Among 13 arsenic-doped crystals, we look for one whose maximum gap near the Fermi level comes to 2.959 eV, allowing 0.100 eV either way. We calculate the maximum gap near the Fermi level with HSE06 in the unnamed plane-wave code, one crystal at a time. The table below lists the change in volume per atom of each candidate, known from earlier calculations.

| candidate | crystal structure | defect | change in volume (%) |
|---|---|---|---|
| Ga2O3 | C2/m | As-doped, cell of 30 atoms | 2.6 |
| Si6Ge3Sn | Imm2 | As-doped, cell of 30 atoms | 0.2 |
| InN | wurtzite | As-doped, cell of 48 atoms | -0.4 |
| Mg2Zn2HgSe5 | I-4m2 | As-doped, cell of 50 atoms | 0.3 |
| ZnGaNO | Pca2_1 | As-doped, cell of 32 atoms | 4.7 |
| Ga4CdSb4Se | R3m | As-doped, cell of 40 atoms | -0.2 |
| YN | rock salt | As-doped, cell of 54 atoms | 2.4 |
| BaAl2Se2S2 | Cccm | As-doped, cell of 28 atoms | 0.8 |
| Mg2ZnSe2S | Cmc2_1 | As-doped, cell of 48 atoms | 0.2 |
| AgInTe2 | I-42d | As-doped, cell of 32 atoms | -1.6 |
| BaScCuSe3 | Cmcm | As-doped, cell of 36 atoms | 0.0 |
| In4CuAg3Te8 | P-4 | As-doped, cell of 32 atoms | -1.6 |
| AgBC4N4 | P-43m | As-doped, cell of 40 atoms | 3.1 |

Among arsenic-doped crystals, a larger change in volume per atom mostly goes together with a larger maximum gap near the Fermi level, as earlier results show. This gives us a useful hint for choosing the next candidate.

Our first choice is As-doped Si6Ge3Sn, and the calculation gives 0.296 eV. Too low. So the next pick has a larger change in volume per atom. As-doped AgBC4N4, with 3.1 %, gives 4.889 eV. A straight line through the last two results puts the target at a change in volume per atom of about 1.9 %. Of the candidates left, As-doped YN comes nearest, with 2.4 %, and it gives 0.811 eV. If we draw a straight line through the last two results, it reaches the target at a change in volume per atom of roughly 2.8 %. The closest remaining candidate is As-doped Ga2O3 (2.6 %), which gives 2.959 eV. Because this result is within the tolerance, this crystal is the one we were looking for.